The question here is which biaxial strain in the (111) plane brings the in-plane stress of Rb2MnF6 (Fm-3m) to 0.452 GPa within 0.050 GPa, and we address it with PET-OMat-S+D3(BJ) in UPET 0.3.1. Runs were possible at -1.6, -0.8, +0.8 and +1.6 % and at no other settings, which limits the question to these points.

The first run, at +0.8 %, gives 0.222 GPa. The value so far was too low. Because more stretching needs more tensile stress, the next run used +1.6 %, which gave 0.431 GPa. The value is therefore acceptable, and the search concludes after two runs in total.